### Locating a target net spin moment per atom among films that contain selenium

Which of 12 films that contain selenium has a net spin moment per atom of 0.75 μB, within 0.05 μB? The net spin moment per atom is calculated with PBEsol in GPAW 26.7.0 for one candidate at a time. From earlier calculations, the mean nearest-neighbour distances of the candidates are as follows.

```
candidate        crystal structure                     film  mean nearest-neighbour distance (Å)
VSe(11-20)               NiAs type                    3.6 Å                                2.487
Fe2TeSe(100)                  Pmmn                    3.9 Å                                2.390
TiCrSe2(11-20)               P-3m1                    5.4 Å                                2.479
ScMn2Se3(001)                    –   8 Å, Mn at the surface                                2.610
V5Se2O8(100)                     –  11 Å, Se at the surface                                1.918
MnSe(001)                rock salt                   10.5 Å                                2.578
MnCdTeSe(11-20)                R3m                    4.4 Å                                2.534
Fe3Se2S(10-10)                   –   10 Å, S at the surface                                2.407
Fe3Te4Se2(010)                   –   9 Å, Se at the surface                                2.433
V2PSe(11-20)                     –    7 Å, P at the surface                                2.364
NaCrSe2(11-20)                R-3m                    5.6 Å                                2.559
Cr3Se4(001)                   C2/m                   11.2 Å                                2.435
```

Earlier results for films that contain selenium show that those with a larger mean nearest-neighbour distance mostly have a larger net spin moment per atom. This relation guides the choice among the candidates.

For Cr3Se4(001), the first candidate, the calculated net spin moment per atom is 1.39 μB.

Since the value is too high, V2PSe(11-20) is chosen next for its smaller mean nearest-neighbour distance of 2.364 Å. It yields 0.78 μB.

This crystal is therefore the one sought, and the search ends.